At what share of Y replaced by Lu is the lattice parameter a of YPtSb (half-Heusler) equal to 6.490 Å, within 0.004 Å? PBEsol calculations in VASP give the answer. The search is limited to 0, 25, 50, 75 and 100 %, as runs at other settings are not possible.

First run: 0 %, result 6.528 Å. Starting at the extreme setting left a value that is too high. Every remaining setting lies on one side. The next run uses 25 % and gives 6.510 Å. A straight line through the last two runs reaches the target at about 53 %. The nearest available setting is 50 %, which gives 6.491 Å. This meets the target of 6.490 Å: 50 % gives 6.491 Å.